**Finding the pressure that gives SrTi2SnSe6 (P4/mmm) a target change in volume per atom**

Which pressure brings the change in volume per atom of SrTi2SnSe6 (P4/mmm) to -2.420 %, within 0.300 %? The answer is sought with PBE in VASP 6.6.1. Calculations are available only at the following settings: 1.5, 3, 4.5 and 6 GPa.

Starting at 4.5 GPa, the run gives -6.074 %. This is too low, and one run does not show which way to go. A second run at 6 GPa gives -7.730 %. The linear estimate from the last two runs is about 1.2 GPa. We take 1.5 GPa, the nearest setting available, and obtain -2.251 %. This lies within the tolerance of the target, so the search ends after three runs.